At which biaxial strain in the (0001) plane does the mean nearest-neighbour distance of GaInSbN (R3m) reach 2.2000 Å within 0.0010 Å? Determined by calculations with PBEsol in SIESTA 5.4.2. Calculations can be run at 0, +0.8, +1.6 and +2.4 % and at no other settings.

The first run, at 0 %, gives 2.1976 Å.

Current value: too low. Because stretching a crystal usually moves its atoms apart, the search moves to +1.6 % and obtains 2.2083 Å.

The runs at 0 % and +1.6 % bracket the target. Next, +0.8 % between them, giving 2.2029 Å.

No setting meets the target of 2.2000 Å. The neighbouring settings 0 % and +0.8 % bracket it, but neither is within tolerance. Closest is 0 % with 2.1976 Å. A linear interpolation reaches the target at about +0.36 %.